Among 9 crystals that contain thorium, a crystal with a bulk modulus of 148.0 GPa, within 4.0 GPa, is sought. Candidates are calculated one after the other with PET-OMat-S in UPET.

The mean nearest-neighbour distance of each candidate, as known from earlier calculations, is listed in the following table.

| candidate | mean nearest-neighbour distance (Å) |
|---|---|
| ThRu2Ge2 (I4/mmm) | 2.63 |
| ThBi3 (Cu3Au type) | 3.52 |
| ThRu2Si2 (I4/mmm) | 2.57 |
| ThNi2Si2 (I4/mmm) | 2.50 |
| ThPb2 (P4/nmm) | 3.26 |
| ThAl8Cu4 (I4/mmm) | 2.65 |
| ThFeB4 (Cmmm) | 1.98 |
| ThCoSn (P-62m) | 2.85 |
| ThRu2Sn2 (I4/mmm) | 2.77 |

Earlier results for crystals that contain thorium show that those with a larger mean nearest-neighbour distance mostly have a lower bulk modulus. This trend is used to guide the choice of candidates.

A first calculation was made for ThCoSn, giving 108.3 GPa. The value is too low. The search moves to a smaller mean nearest-neighbour distance. For ThNi2Si2, with 2.50 Å, the result is 148.8 GPa. Since this crystal meets the target, it is taken as the result of the search, which required two runs.